I looked for the share of Si replaced by Sn at which Si (diamond) has a lattice parameter a of 6.06 Å, allowing 0.06 Å either way, and used SevenNet-0 in SevenNet 0.13.0 for every run. Runs can be done at 0, 50, 75 and 100 % and at no other setting.

The search began at 0 %, with a result of 5.46 Å. Starting from the extreme setting gave a result below the target, so there was only one direction left to go. I moved to 75 %, and the result was 6.33 Å. A linear estimate from the last two runs points to about 52 %. I used 50 %, the closest available setting, and it gave 6.05 Å. Since this lies within the tolerance, no further runs were needed. The search took three runs in total.